### Selecting a crystal from crystals of space group P-6m2 that contain phosphorus by its density of states near the Fermi level

In this protocol the density of states near the Fermi level of 12 crystals of space group P-6m2 that contain phosphorus is calculated one crystal after the other with PBEsol in VASP 6.6.1 until one of them reaches 0.25 states/eV per atom within 0.02 states/eV per atom.

Earlier calculations provide the mean nearest-neighbour distance for every candidate, and these values are collected in the table below.

| candidate | mean nearest-neighbour distance (Å) |
|---|---|
| Ba2Hf2P3Br3 | 2.786 |
| Cu3SbP | 2.262 |
| InPS2 | 2.510 |
| La2FeP2Se | 2.559 |
| TaWMo2P4 | 2.365 |
| Co2GeP | 2.296 |
| Zn3InAs2P | 2.468 |
| Cu3BiP | 2.277 |
| GaSb2P3 | 2.597 |
| Ni2GeP | 2.338 |
| Ca2Cu2AsP | 2.576 |
| Sc2InAs2P | 2.561 |

The choice of candidate follows a trend seen in earlier results for crystals of space group P-6m2 that contain phosphorus: where the mean nearest-neighbour distance is larger, the density of states near the Fermi level is mostly lower.

1. We begin with InPS2, and the calculation gives 0.34 states/eV per atom.
2. The result is above the target, so we continue with GaSb2P3, a candidate with a larger mean nearest-neighbour distance (2.597 Å), and obtain 0.35 states/eV per atom.
3. Against the expectation, the value for GaSb2P3 lies further from the target, which shows that the mean nearest-neighbour distance does not determine the outcome by itself. We proceed with the search. To bring the value down toward the target, a crystal with a larger mean nearest-neighbour distance is chosen next: Ba2Hf2P3Br3, at 2.786 Å, which gives 0.25 states/eV per atom.

The crystal therefore matches the target within the tolerance and is the one the search was looking for.